Let us ask at what biaxial strain in the (0001) plane the density of AlBAs2 (R3m) equals 4.257 g/cm³, allowing a tolerance of 0.010 g/cm³. The answer comes from calculations with PET-MAD-S 1.6+D3(BJ), made in UPET. Only a discrete set of settings can be examined here, namely -2, -1, 0, +1 and +2 %.

The first run, at 0 %, gives 4.324 g/cm³.

The value so far is too high. Since stretching a crystal usually lowers its density, the next setting lies on the side that corrects this, and it is +1 %. It gives 4.261 g/cm³. The target of 4.257 g/cm³ is thus met within the tolerance, and the search ends.